**A target effective electron mass among crystals of four elements**

Goal: among 12 crystals of four elements, one with an effective electron mass of 0.33 mₑ, within 0.03 mₑ. The effective electron mass is calculated per candidate with r2SCAN+rVV10 in VASP. Before the calculations, each structure was relaxed using rev-vdW-DF2.

For each candidate the minimum direct gap is already known from previous calculations, as shown below.

| candidate | structure | minimum direct gap (eV) |
|---|---|---|
| ScTaPb2O6 | Pmm2 | 3.14 |
| ZrSn3Se5S3 | P3m1 | 1.22 |
| AlB3P2N2 | P3m1 | 0.85 |
| AlGa2B3N6 | R3 | 2.68 |
| Ca2TaBiO6 | Pmm2 | 2.30 |
| TaPb2SbO6 | Pmm2 | 1.30 |
| GeBi3SbSe7 | P3m1 | 0.43 |
| Sn2BiSb3Te8 | Pm | 0.30 |
| YAlBN3 | Cmcm | 1.94 |
| ScGe2SbTe5 | P3m1 | 0.35 |
| W2Mo2TeSe7 | P3m1 | 0.91 |
| YbGePI | R3m | 1.42 |

The search is guided by earlier results for crystals of four elements: where the minimum direct gap is larger, the effective electron mass is mostly larger too.

Starting with ScGe2SbTe5, we get 0.22 mₑ.

This is too low, so the next candidate has a larger minimum direct gap: GeBi3SbSe7, with 0.43 eV. It gives 0.16 mₑ.

GeBi3SbSe7 went the wrong way relative to the target. The minimum direct gap does not tell the whole story, so the search continues. Since the value is below the target, the next choice is W2Mo2TeSe7, whose minimum direct gap is larger at 0.91 eV. The result is 0.79 mₑ.

Since the value is above the target, the next choice is AlB3P2N2, whose minimum direct gap is smaller at 0.85 eV. The result is 0.34 mₑ.

The search ends with this crystal, which meets the target after four runs.